## Finding a target quasiparticle mass enhancement among crystals that contain cobalt

We look among 14 crystals that contain cobalt for one with a quasiparticle mass enhancement of 1.889, within 0.050. The quasiparticle mass enhancement is calculated with PBEsol+DMFT in w2dynamics 1.1.5 on the bands of Quantum ESPRESSO 7.5, one candidate after another. These calculations start from structures relaxed with r2SCAN, not with the method used for the properties themselves. The DMFT results are for the paramagnetic state at 600 K.

We begin from the maximum lasting d-shell moment of the candidates, taken from earlier calculations and given in the table that follows.

| candidate | structure | max. lasting moment of a d shell (μB) |
|---|---|---|
| HfVCo2 | P4/mmm | 1.127 |
| Ti4Al3CoCu8 | P4/mmm | 0.924 |
| In8CoCuPd2 | I4/mmm | 0.319 |
| ZrCo2Si2 | I4/mmm | 0.122 |
| Ti2Co3Pt2Ir | C2/m | 0.534 |
| Ca2Co2O5 | P4/mmm | 1.981 |
| V3GaCo4 | I4/mmm | 0.675 |
| In4CoPd | P4/mmm | 0.395 |
| ScFeCo | Imma | 1.331 |
| ZrCoBC | P4/nmm | 0.131 |
| ZrFeCo | Imma | 1.074 |
| Al7Co5Pt2 | P2/m | 0.390 |
| Ti2CoNi2Si4 | P3m1 | 0.066 |
| V6CoRh | Pm-3 | 0.176 |

Earlier results for crystals that contain cobalt show that those with a larger maximum lasting d-shell moment mostly have a larger quasiparticle mass enhancement. We use this to guide the choice among the candidates. We begin with ScFeCo, whose quasiparticle mass enhancement comes out at 2.448. We are above the target, so a crystal with a smaller maximum lasting d-shell moment comes next. For Ti4Al3CoCu8, with 0.924 μB, the value is 1.632. Drawing a straight line through the last two results, we expect the target near a maximum lasting d-shell moment of 1.052 μB. The closest remaining candidate is ZrFeCo (1.074 μB), which yields 2.100. Here the search stops with no hit. The rule behind the search, applied to the results gathered so far, calls for a maximum lasting d-shell moment between 0.924 μB and 1.074 μB. No candidate left untried lies between these bounds. The best result obtained is still that of ZrFeCo, which gave 2.100.